Among 8 crystals that contain zirconium, a crystal with a band gap of 2.433 eV, within 0.090 eV, was sought. The band gap was calculated for one candidate at a time with vdW-DF in SIESTA 5.4.2. All crystal structures were relaxed beforehand with PBEsol.

The following table lists the known mean atomic mass of each candidate.

| candidate | mean atomic mass (u) |
|---|---|
| Zr2Hf3Si4N (R3m) | 84.4 |
| Sr2ZrNbO6 (P4/mmm) | 45.5 |
| Zr4HfN5 (Immm) | 61.3 |
| ZrTiO4 (P-4m2) | 33.8 |
| Ba2ZrTiO6 (P4/mmm) | 51.0 |
| ZrTiS4 (P-4m2) | 44.6 |
| Zr3HfN4 (P-6m2) | 63.5 |
| ZrTiSe4 (P-4m2) | 75.8 |

Earlier results for crystals that contain zirconium show that those with a higher mean atomic mass mostly have a smaller band gap. This trend guided the choice of candidates.

The calculation for Ba2ZrTiO6, taken first, yields 2.310 eV. Since the value falls short of the target, Sr2ZrNbO6 was taken next because of its lower mean atomic mass of 45.5 u. The result is 0.000 eV. Sr2ZrNbO6 moved the result away from the target. The mean atomic mass thus does not fully govern the outcome, and the search was continued. To raise the result, a candidate with a lower mean atomic mass was selected: ZrTiO4, with 33.8 u. It gives 2.437 eV. This crystal is the one sought, and the search ends after three runs.